The goal is a density of 5.79 g/cm³, with a tolerance of 0.06 g/cm³. We go through 12 crystals of space group R3 that contain sulfur one at a time and calculate the density with PBE+D3(BJ) in VASP. We already know the mean atomic mass of each candidate. The values follow.

| candidate | mean atomic mass (u) |
|---|---|
| TaNbH2S6 | 46.82 |
| Mg2SiSe6S | 58.26 |
| Sn3SeS5 | 66.16 |
| GaIn3S6 | 60.65 |
| Sn3Se4S2 | 81.79 |
| TiSn2Se3S3 | 68.71 |
| SnBi2S6 | 81.00 |
| Sn3Se5S | 87.01 |
| MgSO | 24.12 |
| Pt3Se5S | 112.46 |
| Zr2TiSe3S3 | 62.60 |
| ZrHfTiS6 | 56.66 |

For crystals of space group R3 that contain sulfur, earlier results indicate that the mean atomic mass and the density mostly rise together. The search therefore picks candidates by their mean atomic mass.

A calculation on Sn3SeS5 opens the search and returns 4.76 g/cm³. Since the value is too low, the next choice is SnBi2S6, with a higher mean atomic mass of 81.00 u. The calculation returns 5.33 g/cm³. A linear estimate from the last two results points to a mean atomic mass near 92.98 u. The closest remaining candidate is Sn3Se5S, at 87.01 u, and it yields 5.76 g/cm³. This crystal is the one the search looks for, so the search ends here.